Out of 10 crystals that contain tellurium, the search looks for one with a minimum direct gap of 3.472 eV ± 0.100 eV. Each candidate is calculated in turn with G0W0@PBE in VASP. Structural relaxation was carried out separately, with r2SCAN, before the properties were computed.

The candidates and their known mean atomic mass are as follows.

| candidate | mean atomic mass (u) |
|---|---|
| CaAlInTe2S2 (C2) | 72 |
| SrTe (rock salt) | 108 |
| La2BeSb2Te (P-6m2) | 110 |
| Sn4Te2SeS (Pm) | 105 |
| ZrTeO (half-Heusler) | 78 |
| Ba2TeS (R-3m) | 109 |
| Ba2MgTeO6 (Fm-3m) | 52 |
| ZrTeH2O6 (R-3) | 32 |
| GaTlTe2 (I4/mcm) | 132 |
| CdTe (wurtzite) | 120 |

In earlier results for crystals that contain tellurium, the minimum direct gap was mostly smaller when the mean atomic mass was higher. This tendency is used to select among the candidates.

The first calculation, for La2BeSb2Te, yields 1.641 eV.

Too low, so the search moves to a lower mean atomic mass. CaAlInTe2S2, with 72 u, gives 3.422 eV.

With this result the target of 3.472 eV is met within the tolerance, and this crystal is therefore the answer.